Goal: find the biaxial strain in the (001) plane at which AlGa2In2Sb5 (Imm2) has a mean nearest-neighbour distance of 2.713 Å, give or take 0.003 Å. Method: PBE+D3(BJ) in SIESTA 5.4.2. Calculations were possible at -3, -1.5, 0, +1.5 and +3 %, and at no other settings.

Starting at 0 % gives 2.705 Å. Stretching a crystal usually moves its atoms apart. Given that the value is too low, +1.5 % is the sensible next setting, and it gives 2.719 Å. No setting hits the target. 0 % and +1.5 % are neighbours and their results bracket 2.713 Å, yet both fall outside the tolerance. Best of the two is +1.5 % at 2.719 Å. Interpolating linearly, the target would be reached near +0.9 %.